Finding the biaxial strain in the (10-10) plane that gives TaGe2 (P6_222) a target volume per atom

At which biaxial strain in the (10-10) plane does the volume per atom of TaGe2 (P6_222) come to 15.68 Å³, within 0.05 Å³? To answer this, PBE calculations are run in GPAW at several settings. Runs are available only at the following settings: -4.5, -3, -1.5 and 0 %.

The first run, at 0 %, gives 16.40 Å³. So far the value is too high. It is known that stretching a crystal usually gives it more volume, and this points to -1.5 % as the next setting. The run there returns 16.04 Å³.

A linear estimate from the last two results places the target near -3.0 %. The next run is therefore at -3 %, the closest setting available, and it gives 15.71 Å³. That is close enough to the target of 15.68 Å³, and the search stops after three runs.

Here is the complete set of runs from this workflow, arranged by the order of execution.

| strain (%) | volume per atom (Å³) |
|---|---|
| 0 | 16.40 |
| -1.5 | 16.04 |
| -3 | 15.71 |